**The biaxial strain in the (001) plane at which MgZn2O3 (I-4m2) reaches a target minimum optical phonon frequency**

We look for the biaxial strain in the (001) plane at which the minimum optical phonon frequency of MgZn2O3 (I-4m2) reaches 124.8 cm⁻¹ within 0.7 cm⁻¹, and answer this with PBEsol calculations in the unnamed code. Only the settings -2.4, -1.2, 0, +1.2 and +2.4 % are open to calculation.

Our first run uses 0 % and returns 117.8 cm⁻¹. To find the direction from a value that is too low, we add a run at -2.4 %, which yields 110.7 cm⁻¹.

The last two runs, joined by a straight line, point to about +2.4 %. At +2.4 %, the nearest available setting, the result is 124.5 cm⁻¹. With this value inside the tolerance, no further run is needed.